The aim was to find the biaxial strain in the (110) plane at which Ba2YNbO6 (Fm-3m) has a volume per atom of 15.19 Å³, to within 0.03 Å³, using PBE calculations in the unnamed plane-wave code. The available runs are restricted to -1.5, -0.75, 0, +0.75 and +1.5 %, and intermediate settings were not computed.

Starting at 0 %, we obtain 15.40 Å³. It is known that stretching a crystal usually gives it more volume. As the value so far is too high, the search turned to -1.5 %, where the result was 15.11 Å³. A straight line through the last two runs reaches the target at about -1.09 %. The nearest available setting is -0.75 %, which gives 15.25 Å³. The search ends without a match. The settings -1.5 % and -0.75 % are neighbours, and the target of 15.19 Å³ falls between their results, yet both miss the tolerance. The closest result, 15.25 Å³, comes from -0.75 %. Interpolating linearly between the two suggests about -1.07 %.